### InAuPd2 (Heusler): finding the pressure that gives the wanted lattice parameter a

The question is at what pressure the lattice parameter a of InAuPd2 (Heusler) reaches 6.36 Å, to within 0.01 Å. It is answered by calculations with PBEsol in VASP. Only 0, 2.5, 5 and 10 GPa are on offer as run settings.

The first run, at 0 GPa, gives 6.39 Å. 5 GPa was chosen next because pressure usually shortens the lattice parameters and the last value was too high. It comes out at 6.33 Å. Drawing a straight line through the last two points puts the target near 2.5 GPa. We run the nearest available setting, 2.5 GPa, and get 6.36 Å. That is near enough to 6.36 Å. Search finished after three runs.